The target is a band gap of 4.25 eV for Si2GeO6 (C2), within 0.01 eV. The corresponding biaxial strain in the (010) plane is located by a sequence of PBEsol calculations in VASP. The calculations were performed on structures relaxed beforehand with PBE. Calculations can be carried out only at 0, +1.2, +2.4 and +3.6 %.

The initial run is made at 0 % and yields 4.31 eV. The search began at an extreme of the available settings. The value obtained there was too high, which leaves only settings on one side. Of these, +2.4 % is taken next and gives 4.19 eV. From a linear estimate based on the last two runs, the target lies at about +1.2 %. The next run is therefore made at +1.2 %, the nearest available setting, and gives 4.25 eV. With this result inside the tolerance, the search ends.